### The formation energy across crystals of space group I4/mmm that contain selenium and how to hit a target

Which of 10 crystals of space group I4/mmm that contain selenium has a formation energy of -0.5962 eV/atom, within 0.0800 eV/atom? We calculate the formation energy for one candidate at a time with PBEsol in VASP.

We already know the mean atomic mass of each candidate, collected in the table below.

| candidate | mean atomic mass (u) |
|---|---|
| Mg4CuSe5 | 55.56 |
| MgPb2TeSe2 | 120.71 |
| Sn2Pb2TeSe3 | 127.04 |
| Sn3SeS2 | 83.20 |
| Sr3SeO2 | 62.30 |
| KNi2Se2 | 62.89 |
| Pb3Te2Se | 159.30 |
| Sn5Te4Se | 118.29 |
| Sc2SeO2 | 40.18 |
| Ge5Se4O | 69.50 |

Earlier work on crystals of space group I4/mmm that contain selenium suggests a helpful rule for them: where the mean atomic mass is higher, the formation energy is mostly higher as well. This guides the choice. The search opens with Sn5Te4Se, and its formation energy is -0.3089 eV/atom. With the result above the target, we try Ge5Se4O, whose mean atomic mass of 69.50 u is lower. Its result is -0.2489 eV/atom. The outcome for Ge5Se4O runs against the rule of thumb, so the mean atomic mass cannot be all that matters. We proceed with the remaining candidates. With the result above the target, we try Mg4CuSe5, whose mean atomic mass of 55.56 u is lower. Its result is -0.9765 eV/atom. The last two results, joined by a straight line, suggest a mean atomic mass of about 62.85 u. The closest remaining match is KNi2Se2, with 62.89 u, giving -0.5390 eV/atom. That makes it the crystal the search was after, and it ends after four runs.